For Ti2NbN3 (P-3m1), the density should reach 6.428 g/cm³, within 0.005 g/cm³. The biaxial strain in the (0001) plane needed is found with PBE in Quantum ESPRESSO 7.5. Calculations are available only at -1.5, -1, -0.5 and 0 %.

The first run, at 0 %, gives 6.390 g/cm³. So far the result is too low, and stretching a crystal usually lowers its density. The search therefore continues with -0.5 %, giving 6.426 g/cm³. That lies close enough to the target of 6.428 g/cm³, and the search stops here.